Among 11 crystals that contain carbon, I searched for one whose longitudinal speed of sound is 6.767 km/s to within 0.100 km/s. Each candidate was calculated separately with r2SCAN in the unnamed code.

The table below gives the volume per atom of each candidate, taken from earlier calculations.

\begin{tabular}{lr}
\hline
candidate & volume per atom (Å³) \\
\hline
GePb2C (P-4m2) & 25.0 \\
TiWC2 (Pmm2) & 10.6 \\
Ti3SnC (Pm-3m) & 15.1 \\
WMoC (R3m) & 12.4 \\
Hf2NbC2N (P3m1) & 11.8 \\
TiNbAlC (P-6m2) & 14.1 \\
ThC (rock salt) & 19.3 \\
HfTa3C4 (I4/mmm) & 11.4 \\
Hf2C (CdI2 type) & 16.5 \\
W2SiC (P-6m2) & 12.5 \\
ZrHfCO (P4/mmm) & 12.3 \\
\hline
\end{tabular}

Earlier results for crystals that contain carbon show that those with a larger volume per atom mostly have a lower longitudinal speed of sound. I use this to guide the choice.

1. I started with ZrHfCO and obtained 6.444 km/s.
2. To bring the value up, I picked HfTa3C4, with a smaller volume per atom (11.4 Å³), and got 6.637 km/s.
3. Linear estimate: volume per atom of about 10.8 Å³. Nearest remaining candidate: TiWC2, 10.6 Å³. Result: 6.802 km/s.

With this result inside the tolerance, I have found the crystal, after three runs.